The aim was to find the pressure that brings the lattice parameter a of Li6BrF5 (P2/m) to 5.990 Å, within 0.020 Å. The calculations used PBE in VASP. No setting other than 0, 2, 4 and 6 GPa is accessible to the calculations.

The initial run at 0 GPa resulted in 6.160 Å. So far the result is too high. It is known that pressure usually shortens the lattice parameters. The search therefore moves to 4 GPa. There the value is 5.821 Å. From the last two runs, a linear estimate puts the target at about 2.0 GPa. The run at the nearest setting, 2 GPa, yielded 5.976 Å. This lies within the tolerance of the target value. No further runs are needed.